The mean nearest-neighbour distance of AlSb (zinc blende) depends on the share of Sb replaced by As. We seek the setting that gives 2.6640 Å, within 0.0100 Å, using calculations with PBEsol in VASP 6.6.1. The search is restricted to the settings at which runs can be performed, namely 0, 25, 50, 75 and 100 %.

The calculation at 100 %, our starting point, gives 2.4600 Å. The first run was placed at one end of the range of settings, and its result came out too low. Only settings on one side are left to try, so the search moves to 50 %, which gives 2.5344 Å.

The last step went in the right direction but not far enough, so we go further, to 25 %. This gives 2.5670 Å. The change was in the right sense but too small. The next run is therefore made further on, at 0 %, and gives 2.6709 Å. This value is close enough to 2.6640 Å, and the search is complete after four runs.